I need the strain along [001] under uniaxial stress at which V4Ag2O11 (C2/m) has a minimum direct gap of 0.97 eV, with a tolerance of 0.01 eV. To find it I ran PBE calculations in VASP at several settings. The settings open to me are -1.5, 0, +1.5 and +3 %. Nothing in between can be run.

Starting point: +1.5 %, with a result of 0.92 eV.

The value is below the target. With only one point I cannot tell which way to move, so I ran a second calculation at +3 %, which gives 0.97 eV. The result is within tolerance of the target, so no further runs are needed. Total: two runs.